Using VASP 6.6.1 at the PBEsol level, I search for the pressure that brings the mean nearest-neighbour distance of TaC (rock salt) to 2.209 Å, with a tolerance of 0.001 Å. The settings available to me were 0, 2, 4, 6 and 8 GPa, and I have no results in between.

My first run, at 0 GPa, gives 2.222 Å. At this point my result was too high. It is known that pressure usually brings the atoms closer together, so the next setting I chose was 2 GPa, and it yielded 2.217 Å. Following a straight line through the last two runs, the target should lie near 5.2 GPa. The nearest available setting, 6 GPa, gives 2.209 Å. The result agrees with 2.209 Å within the tolerance, which concluded the search. In total I made three runs.

All calculations described above appear in the following table, in the order they were made.

```
pressure (GPa),mean nearest-neighbour distance (Å)
0,2.222
2,2.217
6,2.209
```